At which share of Hf replaced by In does the mean nearest-neighbour distance of HfN (rock salt) reach 2.269 Å, within 0.004 Å? Calculations with MACE-MPA-0 in MACE 0.3.16 answer this. Runs could be performed at 0, 25, 50, 75 and 100 % and at no other settings.

The first run, at 25 %, gives 2.286 Å.

With the result too high and no direction yet known, a second run is made at 75 %, giving 2.346 Å.

By a linear estimate from the last two runs, the target lies at about 11 %. At 0 %, the nearest setting available, the value is 2.267 Å.

The result falls within the tolerance, which concluded the search.